For SnPb2Se3 (P-3m1), we searched for the pressure that brings the lattice parameter a to 4.280 Å, allowing a deviation of 0.005 Å, using r2SCAN as implemented in the unnamed plane-wave code. Runs are available at 0, 1, 2, 3 and 4 GPa and at no other settings.

Our first calculation was done at 0 GPa. It yields 4.331 Å.

The value so far is too high. Since pressure usually shortens the lattice parameters, the next run moved to 2 GPa, which gave 4.280 Å. This is within the tolerance of the target value, so the search ends here after two runs.